The aim was to find, among 10 crystals of space group Pmmm, a crystal whose Young's modulus equals 42 GPa to within 7 GPa. Each candidate was calculated in turn using MACE-MPA-0 in MACE. Prior calculations have established the volume per atom of all the candidates, and we summarise them as follows.

```
candidate    volume per atom (Å³)
CaMgSnPBr3                   28.4
CsNaCd8As6                   27.8
Lu2CoPtC2                    15.2
BaSrZrTiO6                   13.9
FePd3                        14.8
Zr2HfSiO8                    11.9
AuPd3Pt                      16.0
MnCu3                        12.6
NbVSi2                       14.5
Mn2Fe2Ni3Pd                  12.4
```

The selection relied on a trend seen in earlier results for crystals of space group Pmmm, in which a larger volume per atom usually accompanies a lower Young's modulus.

1. BaSrZrTiO6 was calculated first, with a Young's modulus of 225 GPa.
2. The result lies above the target. The next candidate, CaMgSnPBr3, has a larger volume per atom (28.4 Å³) and gave 44 GPa.

As the value lies within the tolerance, this is the crystal sought, found after two runs.